### Looking through crystals that contain tungsten for a given density

We're looking among 11 crystals that contain tungsten for one with a density of 12.76 g/cm³, give or take 0.30 g/cm³. Each candidate is calculated with r2SCAN in VASP, one after the other.

We start with the mean atomic mass, which is known for all of them.

```
candidate,mean atomic mass (u)
WMoSi2Ge2 (Amm2),80.20
WSiO4 (Pmm2),45.99
V2W2Si5Ge3 (Pm),68.99
NiW3 (Cu3Au type),152.55
TiW3N4 (P3m1),81.93
Hf2TaNbWC5 (Cm),87.47
NbWSi2 (R-3m),83.23
ZrHfW2Mo2 (Imm2),138.22
WMoP2O10 (P4mm),35.84
WMoSn2O10 (Pm),48.37
WMoN (P2/m),97.93
```

Earlier results for crystals that contain tungsten show that those with a higher mean atomic mass mostly have a higher density. That gives us a way to choose the next candidate. We start with NiW3, and its density comes out at 17.55 g/cm³. Since that's too high, we look for a lower mean atomic mass. For WMoN the mean atomic mass is 97.93 u, and the result is 13.48 g/cm³. Using a straight line through the two latest results, we'd want a mean atomic mass of about 88.27 u. Among those left, Hf2TaNbWC5 is nearest at 87.47 u, and its result is 12.70 g/cm³. This is close enough to the target of 12.76 g/cm³, so the search can stop with this crystal.